Among 9 crystals that contain magnesium, one with an elastic constant C12 of 23 GPa, to within 3 GPa, is sought. Each candidate is calculated in turn with PBEsol in VASP 6.6.1.

The following values of formation energy come from earlier calculations on the candidates.

```
candidate,formation energy (eV/atom)
MgZnTe2 (P-4m2),-0.591
NaMgP (P4/nmm),-0.613
MgCd4Se5 (I-4m2),-0.689
CaMgS2 (R-3m),-1.825
Mg3SnO (Pm-3m),-1.115
La3Mg (Cu3Au type),-0.024
MgGeO3 (R-3c),-2.061
MgZrN2 (R-3m),-1.535
MgCuP (P4/nmm),-0.453
```

For crystals that contain magnesium, earlier results link the formation energy to the elastic constant C12: where the formation energy is higher, the elastic constant C12 is mostly lower. The choice of candidates follows this.

The search starts with MgCd4Se5, which gives 32 GPa. With the value too high, the next candidate is MgCuP, with a higher formation energy (-0.453 eV/atom). It yields 34 GPa. Contrary to the rule, MgCuP leads away from the target. The formation energy alone does not decide the outcome, and the search continues. With the value too high, the next candidate is La3Mg, with a higher formation energy (-0.024 eV/atom). It yields 23 GPa. This crystal meets the target of 23 GPa, so the search stops here.